Using PBE in GPAW 26.7.0, we look for the pressure that brings the band gap of MoS2 (R3m) to 0.643 eV, with a tolerance of 0.010 eV. For the geometry, we relied on structures that had already been relaxed with PBE+D3(BJ). The available settings are limited to 0, 0.5, 1 and 2 GPa.

Our first try is at 2 GPa, which gives 0.605 eV. The first run already used a setting at one end of the range, and its result came out too low. That leaves only the settings on one side, so the next run uses 0.5 GPa, which gives 0.709 eV. A straight line through the last two runs reaches the target at about 1.45 GPa. The nearest setting available is 1 GPa, which gives 0.672 eV. Neither 1 GPa nor 2 GPa, which are neighbours among the settings, gives a result within the tolerance, although the target of 0.643 eV lies between their results. The closest is 1 GPa, with 0.672 eV. A straight line between the two points reaches the target at about 1.43 GPa.